We seek, among 10 crystals that contain aluminium, a crystal whose maximum zone-centre phonon frequency without LO shift equals 442.87 cm⁻¹ to within 8.00 cm⁻¹, calculating the maximum zone-centre phonon frequency without LO shift of each candidate in turn with GPAW using rSCAN.

As a starting point, the mean nearest-neighbour distance of every candidate is available from earlier calculations, and these values are given in the following table.

| candidate | structure | mean nearest-neighbour distance (Å) |
|---|---|---|
| AlGaSbAs | P3m1 | 2.52 |
| GaAlP2 | P-4m2 | 2.37 |
| AlRh | CsCl type | 2.59 |
| AlAs | wurtzite | 2.46 |
| AlSb | zinc blende | 2.67 |
| AlAs | rock salt | 2.63 |
| AlPd | CsCl type | 2.65 |
| AlN | zinc blende | 1.89 |
| Al4AsP3 | I-42m | 2.38 |
| AlP | zinc blende | 2.37 |

For crystals that contain aluminium, earlier results show that the mean nearest-neighbour distance and the maximum zone-centre phonon frequency without LO shift mostly move in opposite directions, with a larger mean nearest-neighbour distance usually coinciding with a lower maximum zone-centre phonon frequency without LO shift, and the search made use of this.

The first candidate is AlSb, whose maximum zone-centre phonon frequency without LO shift comes out as 314.89 cm⁻¹. Too low a result leads next to AlAs (wurtzite), whose mean nearest-neighbour distance of 2.46 Å is smaller, and the calculation gives 366.98 cm⁻¹. Because the last value is too low, AlP is chosen next for its smaller mean nearest-neighbour distance of 2.37 Å, yielding 440.39 cm⁻¹. The crystal thus satisfies the requirement, and the search concluded after three runs.